## Searching crystals that contain rhodium for a target maximum atomic spin moment

Among 8 crystals that contain rhodium, we want the one whose maximum atomic spin moment lies within 0.07 μB of 3.36 μB. We calculate the maximum atomic spin moment for one candidate at a time with PBEsol+SOC, using VASP. Structural relaxation was done separately, with PBEsol, ahead of the calculations reported here. From earlier calculations, the density of states near the Fermi level of each candidate is already known:

```
candidate   structure  DOS within 0.2 eV of the Fermi level (states/eV per atom)
MnCoRhGe        F-43m                                                       0.30
Co3Rh      Cu3Au type                                                       1.41
MnAlNiRh         Pmmm                                                       0.39
Co2NiRh          Pmm2                                                       1.02
MnZnNiRh         Pmmm                                                       0.47
CaRh2O6         P-31m                                                       0.81
MnGaNiRh         Pmmm                                                       0.41
CrRh3      Cu3Au type                                                       0.92
```

For crystals that contain rhodium, previous results indicate that the maximum atomic spin moment mostly falls as the density of states near the Fermi level rises: a higher density of states near the Fermi level tends to mean a smaller maximum atomic spin moment. The choice of candidate follows this trend.

Run 1: CaRh2O6, giving 0.47 μB. The result falls short, so we pick MnCoRhGe, with a lower density of states near the Fermi level of 0.30 states/eV per atom. Its result is 3.32 μB. This is close enough to the target, and the search among the candidates ends here after two runs.